# Screening crystals with the fluorite structure for a target density

I search 11 crystals with the fluorite structure for a density of 5.59 g/cm³, within 0.30 g/cm³. Each candidate gets its own PBE calculation in VASP.

The mean atomic mass is known for all candidates, as listed below.

```
candidate  mean atomic mass (u)
HgF2                      79.53
BaO2                      56.44
FeCu2                     60.98
BaH2                      46.45
NiW2                     142.12
CuMo2                     85.15
CdF2                      50.14
SrH2                      29.88
TiO2                      26.62
TiH2                      16.63
IrSn2                    143.21
```

For crystals with the fluorite structure, earlier results show the mean atomic mass and the density mostly rising together. I use this to pick the next candidate.

For BaH2, the first candidate, the density comes out at 3.60 g/cm³. Since the result lies below the target, I pick FeCu2, whose mean atomic mass is higher at 60.98 u. It gives 6.93 g/cm³. From the last two results, a straight line gives about 55.13 u for the mean atomic mass. I take BaO2 (56.44 u), the nearest candidate left, and get 4.68 g/cm³. After three runs, the search ends without a match. The results so far and the rule behind the search point to a crystal with a mean atomic mass between 56.44 u and 60.98 u, but none of the untried candidates lies in that range. The closest value comes from BaO2, at 4.68 g/cm³.